Here the aim is to find, among 13 crystals of space group Cmc2_1 that contain oxygen, one with a band gap of 2.9 eV, within 0.2 eV. The calculations use r2SCAN in GPAW and cover one candidate at a time.

Earlier calculations give the formation energy for every candidate. They are listed below.

| candidate | formation energy (eV/atom) |
|---|---|
| Zn3SO2 | -1.3793 |
| TaInO4 | -2.4781 |
| LaY2AlO6 | -3.6967 |
| Al4CO4 | -2.4961 |
| Na2VO3 | -2.2871 |
| TiSiO4 | -3.0328 |
| Na2SiO3 | -2.5061 |
| Na2GeO3 | -1.9288 |
| MgZn3O4 | -1.9401 |
| MgCd3O4 | -1.5765 |
| NaCuO2 | -1.0421 |
| Si2N2O | -1.7623 |
| MgZnCd2O4 | -1.6918 |

For crystals of space group Cmc2_1 that contain oxygen, a higher formation energy mostly goes with a smaller band gap. The search uses this as a guide.

The search starts with MgCd3O4. It gives 0.9 eV. Since this is too low, TaInO4 is chosen next. Its formation energy, -2.4781 eV/atom, is lower. It gives 3.0 eV. So this crystal meets the target of 2.9 eV. The search stops.